At what share of Ru replaced by Ni does the lattice parameter a of AlRu (CsCl type) come to 4.10 Å, within 0.01 Å? Calculations with PBE in VASP will settle this. The calculations are limited to a fixed set of settings, namely 0, 33.3, 66.7 and 100 %, and no values in between are available.

The first run, at 66.7 %, gives 4.14 Å.

The result lies above the target, and one run alone does not tell us the direction. At 100 % we get 4.09 Å. This result is within the tolerance, so the search is finished.